**A target degree of spin polarisation near the Fermi level among crystals of the CsCl type**

We search 8 crystals of the CsCl type for a degree of spin polarisation near the Fermi level of 37.08 %, within 2.00 %, calculating one candidate after another with LDA in Elk. Before these calculations, the structures had been relaxed with PBEsol. Here is the mean atomic mass of every candidate, which we know beforehand.

| candidate | mean atomic mass (u) |
|---|---|
| FeCo | 57.4 |
| MnNi | 56.8 |
| VFe | 53.4 |
| FePd | 81.1 |
| AlFe | 41.4 |
| ErMg | 95.8 |
| TiCu | 55.7 |
| CoSi | 43.5 |

Earlier results for crystals of the CsCl type show that those with a higher mean atomic mass mostly have a higher degree of spin polarisation near the Fermi level. We use this to choose the next candidate. Starting with FePd, we get 86.98 %. Above the target, so a lower mean atomic mass is next: CoSi with 43.5 u. Result: 36.57 %. So this crystal is the one we were looking for.